I searched for the share of Zr replaced by Sn at which the band gap of Zr2Si2SO7 (Cm) is 1.501 eV, give or take 0.090 eV, using r2SCAN in VASP. Only 0, 25, 50, 75 and 100 % are available as settings for these runs.

First I tried 0 % and got 3.272 eV. After the first result came back too high at an end of the range, the search could only go one way. 50 % was next in line and returned 2.329 eV. The last two runs, joined by a straight line, point to roughly 94 %. I used 100 %, the closest available, and it gave 1.546 eV. With that, the target of 1.501 eV is met within the tolerance, and the search is done.